Which of the films with (110) faces has the wanted ionisation energy

We look for a crystal with an ionisation energy of 5.75 eV, allowing 0.05 eV, among 10 films with (110) faces. One candidate at a time is calculated with revPBE in GPAW 26.7.0. All structures were first relaxed with PBEsol. Only then were the listed properties calculated, with a different method. Values of the band gap for all candidates, known from earlier calculations, are given here.

<table>
<tr><th>candidate</th><th>crystal structure</th><th>film</th><th>band gap (eV)</th></tr>
<tr><td>CdGeAs2(110)</td><td>–</td><td>8 Å, As at the surface</td><td>0.61</td></tr>
<tr><td>PbSe(110)</td><td>rock salt</td><td>4.3 Å</td><td>1.59</td></tr>
<tr><td>CaYAsS(110)</td><td>P4/mmm</td><td>5.7 Å</td><td>0.75</td></tr>
<tr><td>AlN(110)</td><td>zinc blende</td><td>10.8 Å</td><td>2.66</td></tr>
<tr><td>ZrO2(110)</td><td>I4_1/amd</td><td>7.1 Å</td><td>3.09</td></tr>
<tr><td>WSnTe2S2(110)</td><td>Imm2</td><td>5.4 Å</td><td>0.54</td></tr>
<tr><td>Zn2TeSe(110)</td><td>–</td><td>8 Å, Te at the surface</td><td>1.81</td></tr>
<tr><td>GaP(110)</td><td>zinc blende</td><td>9.6 Å</td><td>1.04</td></tr>
<tr><td>AgGaS2(110)</td><td>I-42d</td><td>6.0 Å</td><td>1.90</td></tr>
<tr><td>ZnSe(110)</td><td>–</td><td>8 Å, Se at the surface</td><td>2.05</td></tr>
</table>

Within films with (110) faces, the ionisation energy has mostly been higher where the band gap is larger, according to earlier results. This rule, limited to films with (110) faces, steers the choice of candidates.

The first candidate is GaP(110), with an ionisation energy of 5.22 eV. Since the result lies below the target, we turn to a crystal with a larger band gap. This is Zn2TeSe(110), at 1.81 eV, and it gives 4.94 eV. With Zn2TeSe(110) the value moved away from the target. The band gap is a useful guide but not a complete one, so we continue. Since the result lies below the target, we turn to a crystal with a larger band gap. This is ZrO2(110), at 3.09 eV, and it gives 5.77 eV. This crystal is the one that was looked for, so the search ends here.